## Which biaxial strain in the (001) plane brings MgAlNi6C2 (P4/mmm) to the target volume per atom?

The aim is to find the biaxial strain in the (001) plane at which MgAlNi6C2 (P4/mmm) reaches a volume per atom of 10.786 Å³, to within 0.030 Å³. We use PET-OMAD-S calculations, run in UPET. We can only run the calculation at -1.5, 0, +1.5 and +3 %.

The starting point is 0 %, with a result of 10.565 Å³.

The value so far is too low. Since stretching a crystal usually gives it more volume, the next setting to try is +1.5 %, which gave 10.787 Å³.

This meets the target of 10.786 Å³ within the tolerance, so no further runs are needed.

An interpolation between the runs suggests that exactly 10.786 Å³ corresponds to about +1.49 %.